# Choosing among crystals of space group P4/mmm that contain oxygen by Young's modulus

This example searches among 9 crystals of space group P4/mmm that contain oxygen. The goal is a Young's modulus of 240.53 GPa, within 7.00 GPa. Each run calculates one candidate with MACE-MPA-0 in MACE 0.3.16.

We already know the formation energy of every candidate from earlier calculations. The values are as follows.

```
candidate   formation energy (eV/atom)
Rb6IClO2                       -1.3535
Sr2HfNbO6                      -3.1944
Sr2TiNbO6                      -3.1152
Sr2ZrNbO6                      -3.1142
Ba2SrHf3O9                     -3.5255
Ba2TaInO6                      -2.7613
Ba3HfNb2O9                     -3.1086
Sr2ZrSnO6                      -2.8458
KCuO                           -0.9557
```

To choose, we look at earlier results for crystals of space group P4/mmm that contain oxygen. There, a lower Young's modulus mostly goes with a higher formation energy.

The search begins with Rb6IClO2, which gives 28.57 GPa. Too low. We move to a lower formation energy and choose Ba2SrHf3O9 (-3.5255 eV/atom). This gives 242.74 GPa. This crystal is the one we were looking for.